The question addressed here is what share of Sc replaced by Y gives Sc2O3 (Pnma) a volume per atom of 11.4 Å³, to within 0.1 Å³. Each step is a calculation with HSE06, carried out in the unnamed plane-wave code. The available settings are limited to 0, 25, 50, 87.5 and 100 %.

The search begins at 25 %, which yields 11.1 Å³.

The result is under the target, but one run alone gives no direction. At 87.5 %, the value is 12.6 Å³.

The target falls between 25 % and 87.5 %. A run at 50 %, within that range, returns 11.6 Å³.

No setting meets the target. The results for the neighbouring settings 25 % and 50 % lie either side of 11.4 Å³, but neither falls within the tolerance. The closer of the two is 50 %, at 11.6 Å³, and a straight line between them reaches 11.4 Å³ at about 40 %.